Share of S replaced by Se and the mean nearest-neighbour distance of Cu2HgSiS4 (I-42m)

We seek the share of S replaced by Se at which Cu2HgSiS4 (I-42m) has a mean nearest-neighbour distance of 2.33 Å, within 0.02 Å. The answer comes from r2SCAN calculations in the unnamed plane-wave code. The calculations can be done at 0, 25, 50, 75 and 100 % only.

The first run, at 25 %, gives 2.26 Å. The result falls short of the target. We need a second point to find the direction. At 50 % we get 2.28 Å. The step helped but was too small. Going on to 75 % gives 2.30 Å. The direction was right, the step too short. A run at 100 % goes further and gives 2.38 Å. Two neighbouring settings, 75 % and 100 %, bracket the target of 2.33 Å. Their results both fall outside the tolerance. No other settings lie between them. The best is 75 %, with 2.30 Å. Interpolating in a straight line gives about 84 %.